A crystal with a minimum direct gap of 4.7 eV (tolerance 0.1 eV) is sought among 11 crystals that contain aluminium. Each candidate is calculated in turn, using GLLB-SC in GPAW 26.7.0. Relaxation of the structures had been done with r2SCAN in advance. Known mean atomic masses of the candidates:

\begin{tabular}{lrr}
\hline
candidate & structure & mean atomic mass (u) \\
\hline
Ga3AlAs4 & P-43m & 66.98 \\
AlSb & zinc blende & 74.37 \\
Al2InP3 & P3m1 & 43.62 \\
InAlN2 & Pca2\_1 & 42.45 \\
AlIn3P4 & Cm & 61.92 \\
AlAs & zinc blende & 50.95 \\
AlP & zinc blende & 28.98 \\
GaAlSb2 & P-4m2 & 85.06 \\
AlN & zinc blende & 20.49 \\
Ga3AlN4 & P3m1 & 36.52 \\
AlAgO2 & R-3m & 41.71 \\
\hline
\end{tabular}

For crystals that contain aluminium, a higher mean atomic mass has mostly been found together with a smaller minimum direct gap in earlier results. The next candidate was selected on this basis.

1. The search begins with AlN, which gives 6.4 eV.
2. To bring the value down, InAlN2 is calculated (mean atomic mass 42.45 u, higher): 2.8 eV.
3. By the linear estimate, the mean atomic mass should be about 30.86 u. Nearest among the remaining crystals: AlP, 28.98 u, giving 4.7 eV.

The crystal sought is therefore this one. No further candidates were examined.